For LaIrSi3 (I4mm), the strain normal to the plane is to be brought to 0.8 %, within 0.2 %, by choice of biaxial strain in the (001) plane. Each run is a calculation with PBE in Quantum ESPRESSO 7.5. The calculations are restricted to the settings -2, -1, +1 and +2 %.

The first run, at +2 %, gives -1.5 %. The last result is too low, and a crystal that is stretched in a plane usually gets thinner across it. Accordingly, -1 % is tried next. It yields 0.8 %. The tolerance is met, so no further run is needed.